### Which of the crystals that contain indium meets a target maximum zone-centre phonon frequency without LO shift

The aim is to find, among 13 crystals that contain indium, one with a maximum zone-centre phonon frequency without LO shift of 388.9 cm⁻¹, within 20.0 cm⁻¹. Candidates are calculated one by one with PET-OMat-S in UPET.

The bulk modulus of every candidate is known from earlier calculations:

\begin{tabular}{lr}
\hline
candidate & bulk modulus (GPa) \\
\hline
Sc4InN5 (I4/mmm) & 184 \\
In3AsPN (P3m1) & 63 \\
InFe2Co4Si (R-3m) & 181 \\
YSc2In2N5 (R3m) & 169 \\
AlIn4Sb5 (Cm) & 40 \\
AlGa2In2P5 (R3m) & 68 \\
GaIn2P3 (I-4m2) & 63 \\
Al5Ga2InN8 (P-42m) & 175 \\
Al2InAs2P (I-4m2) & 64 \\
InBN2 (I-42d) & 210 \\
InBSbN (R3m) & 83 \\
MgGaInO4 (Imma) & 140 \\
Al2GaInSb4 (P-4m2) & 43 \\
\hline
\end{tabular}

Earlier results for crystals that contain indium show that a higher bulk modulus mostly goes with a higher maximum zone-centre phonon frequency without LO shift. This guides the choice. First calculated is MgGaInO4: 609.0 cm⁻¹. This is too high, so the next candidate has a lower bulk modulus: AlGa2In2P5, at 68 GPa. It gives 430.3 cm⁻¹. By a linear estimate from the last two results, the target lies near a bulk modulus of 51 GPa. The closest candidate left is Al2GaInSb4 (43 GPa), which yields 315.9 cm⁻¹. The value falls short of the target, which points to a higher bulk modulus. Al2InAs2P, with 64 GPa, gives 390.8 cm⁻¹. This is the crystal the search was looking for.